For GaMo2C (P6_3/mmc), we look for the biaxial strain in the (0001) plane at which the mean nearest-neighbour distance equals 2.2849 Å to within 0.0005 Å. Each run uses PET-OMat-S in UPET. Calculations can be done at -0.75, 0, +0.75 and +1.5 % only, which sets the resolution of the answer.

At 0 %, the first result is 2.2815 Å.

Setting +1.5 % is tried next and gives 2.2885 Å. The choice follows from the last result being too low, since stretching a crystal usually moves its atoms apart.

Drawing a straight line through the last two points gives about +0.73 %. The nearest setting we can use, +0.75 %, yields 2.2851 Å.

With this, the target is met and the search is complete.